We search for the share of Sc replaced by Al that gives Sc3InN4 (Pmmm) a band gap of 0.64 eV within 0.04 eV. The band gap is calculated with LDA in the unnamed code. Only the settings 0, 33.3, 66.7 and 100 % are available for calculation.

Run 1 is at 0 % and gives 0.54 eV. A value that is too low at the end of the range leaves only one direction open. This was the case for the first run. The next run used 33.3 %. The calculation gave 0.72 eV. The search stops at the neighbouring settings 0 % and 33.3 %. The target of 0.64 eV lies between the two results. Neither of them is within the tolerance. We report 33.3 % as the closest, with 0.72 eV. A straight-line estimate between the two gives about 19 %.